Finding the thickness of a film with (11-20) faces that gives HfAlN2F (P-6m2) a chosen mean nearest-neighbour distance

We want to find the thickness of a film with (11-20) faces at which HfAlN2F (P-6m2) has a mean nearest-neighbour distance of 1.865 Å, with a tolerance of 0.001 Å. To do this, we run PBE calculations in Quantum ESPRESSO 7.5 at several settings. Only a fixed set of settings is available for the runs, namely 6.6, 8.3, 10 and 11.6 Å.

A first run at 6.6 Å returns 1.839 Å.

With the starting setting at one extreme and its result too low, the remaining options all lay in one direction. Following that direction, 8.3 Å was run next and gave 1.865 Å.

This result meets the target within the tolerance, so we stopped the search at this point.